Goal: a lattice parameter c of 8.07 Å for Fe2NiPd (P3m1), within 0.07 Å, by varying the pressure. All runs use PBEsol in VASP. Only the settings 0, 5, 10 and 15 GPa are available for runs.

Run 1 at 0 GPa: 8.39 Å.

With the value too high, the search moves toward 5 GPa because pressure usually shortens the lattice parameters. That run gives 8.32 Å.

The last step went the right way but not far enough, so the next run is at 15 GPa, further on. It gives 7.91 Å.

The linear estimate from the last two runs is about 11.1 GPa. The next run uses the nearest available setting, 10 GPa, and gives 8.26 Å.

The results for 10 GPa and 15 GPa bracket 8.07 Å, and no setting lies between them. Both miss the tolerance. 15 GPa is the closer, at 7.91 Å. A straight line through the two results crosses the target at about 12.7 GPa.